Finding the biaxial strain in the (100) plane at which MgPb2SeS2 (Imm2) reaches a target volume per atom

The volume per atom of MgPb2SeS2 (Imm2) depends on the biaxial strain in the (100) plane. Using PBE in VASP 6.6.1, we search for the setting that brings it to 25.21 Å³, within 0.03 Å³. Calculations can be carried out only at the following settings: 0, +0.5, +1 and +1.5 %.

We begin at +1 % and obtain 25.56 Å³.

The value obtained so far is too high. Since stretching a crystal usually gives it more volume, the next run uses +0.5 %, which gives 25.39 Å³.

The last two runs suggest, by a linear estimate, a setting of about -0.03 %. The closest one available is 0 %, and it yields 25.22 Å³.

This agrees with the target of 25.21 Å³ within the tolerance, which concludes the search after three runs.

The runs described in this section are listed below in chronological order.

<table>
<tr><th>strain (%)</th><th>volume per atom (Å³)</th></tr>
<tr><td>1</td><td>25.56</td></tr>
<tr><td>0.5</td><td>25.39</td></tr>
<tr><td>0</td><td>25.22</td></tr>
</table>